Screening point defects in crystals that contain silicon for a given maximum gap near the Fermi level

Target: a maximum gap near the Fermi level of 6.1 eV, within 0.1 eV, among 9 point defects in crystals that contain silicon. Candidates are computed one by one using r2SCAN in the unnamed code. Earlier calculations give the change in volume per atom of each candidate:

\begin{tabular}{lrrr}
\hline
candidate & crystal structure & defect & change in volume (\%) \\
\hline
Si7Ge & Pmm2 & P-doped, cell of 32 atoms & -1.2 \\
ZnCdSi2P4 & I-4 & Ga-doped, cell of 40 atoms & 0.1 \\
ZnAg2SiO4 & Pc & Cu-doped, cell of 32 atoms & -0.3 \\
Mg2Si2AsP3 & C2 & Sb-doped, cell of 32 atoms & 2.3 \\
LiSiBO4 & I-4 & Zn-doped, cell of 35 atoms & 5.8 \\
In2Si2O7 & C2/m & Sb-doped, cell of 55 atoms & 0.7 \\
Cd2SiGeO6 & R3 & Sb-doped, cell of 40 atoms & 4.6 \\
Si6GeSn & P-42m & In-doped, cell of 32 atoms & 1.4 \\
Ni2SiO4 & spinel & Pt-doped, cell of 28 atoms & 3.7 \\
\hline
\end{tabular}

The choice is guided by earlier results for point defects in crystals that contain silicon: where the change in volume per atom is larger, the maximum gap near the Fermi level is mostly larger.

For Sb-doped In2Si2O7, the first candidate, the result is 2.5 eV. Too low. Next is Sb-doped Cd2SiGeO6, with the larger change in volume per atom of 4.6 %, giving 2.2 eV. The result for Sb-doped Cd2SiGeO6 moved away from the target, against the rule of thumb, so the change in volume per atom is not all that counts. The search continues. Since the value is too low, we pick Zn-doped LiSiBO4 with its larger change in volume per atom (5.8 %) and obtain 6.1 eV. This lies close enough to the target of 6.1 eV, which makes this crystal the answer.